### Searching crystals that contain arsenic for a chosen shear modulus

Here we look for a crystal with a shear modulus of 79.5 GPa, within 1.0 GPa, among 11 crystals that contain arsenic. One candidate at a time is calculated with SevenNet-l3i5 using SevenNet.

Here is the mean nearest-neighbour distance of every candidate, taken from earlier calculations:

| candidate | structure | mean nearest-neighbour distance (Å) |
|---|---|---|
| Al2AsP | Ima2 | 2.40 |
| V4Fe4BiAs3 | P-43m | 2.42 |
| Mg4AsI5 | P-62m | 2.73 |
| Al3InSb2AsP | Cm | 2.53 |
| Al6AsN5 | P31m | 1.96 |
| In3AsP2 | I-4m2 | 2.60 |
| Al2Ga3As4P | R3m | 2.45 |
| ZnSnAsP | I2_12_12_1 | 2.47 |
| Al5InSb2As4 | C222 | 2.56 |
| Ba2AsPBr2 | P1 | 2.83 |
| GaIn5SbAs4P | Cm | 2.61 |

For crystals that contain arsenic, earlier results show a common pattern: when the mean nearest-neighbour distance is larger, the shear modulus is mostly lower. Let's use that to pick candidates. To start, we calculate GaIn5SbAs4P and obtain 21.8 GPa. Because the result is too low, we choose Al2AsP, whose mean nearest-neighbour distance of 2.40 Å is smaller. Its result is 35.6 GPa. This is too low, so a crystal with a smaller mean nearest-neighbour distance is taken next: Al6AsN5, with 1.96 Å. It gives 79.2 GPa. Here we have found the crystal we wanted, after three runs.